Si3Ge (P3m1): setting the maximum zone-centre phonon frequency without LO shift by changing the biaxial strain in the (0001) plane

For Si3Ge (P3m1), the biaxial strain in the (0001) plane is changed until the maximum zone-centre phonon frequency without LO shift is 478 cm⁻¹, within 2 cm⁻¹. All runs are done with PBEsol in Quantum ESPRESSO. Only the values -2.4, -1.2, 0, +1.2 and +2.4 % can be sampled in the calculations.

We start at -1.2 %. The result is 504 cm⁻¹. The value is too high. With one run, the direction is not yet known. A second run at -2.4 % gives 515 cm⁻¹. From a straight line through the last two points, the target lies at about +1.6 %. The run at +1.2 % gives 478 cm⁻¹. This is within the tolerance of the target. The search ends here.